**Finding the biaxial strain in the (001) plane that gives ZrSiO4 (I4_1/amd) a chosen minimum optical phonon frequency**

We want to find the biaxial strain in the (001) plane at which ZrSiO4 (I4_1/amd) has a minimum optical phonon frequency of 145 cm⁻¹, with a tolerance of 2 cm⁻¹. To do this, we run PBEsol calculations in the unnamed plane-wave code at several settings. The calculations can only be run at the following settings: -1, 0, +1 and +2 %.

Our first calculation is at 0 %. The result is 129 cm⁻¹. This is too low, and a single run does not tell us which way to go. So we make a second run, at −1 %, which gives 117 cm⁻¹. Assuming the result changes linearly through the last two runs, the target lies at about +1.3 %. Using the nearest possible setting, +1 %, we obtain 140 cm⁻¹. Since the last step helped but did not reach the target, we take +2 %, further along, and get 148 cm⁻¹. We were not able to reach the target within the tolerance. It lies between the results for +1 % and +2 %, two neighbouring settings, and no setting exists between them. The best we can report is +2 %, with 148 cm⁻¹. A linear estimate places the target of 145 cm⁻¹ at about +1.6 %.

The next table gathers the runs from this section in the sequence in which they were done.

```
strain (%)  min. optical phonon at Γ (cm⁻¹)
0                                       129
−1                                      117
1                                       140
2                                       148
```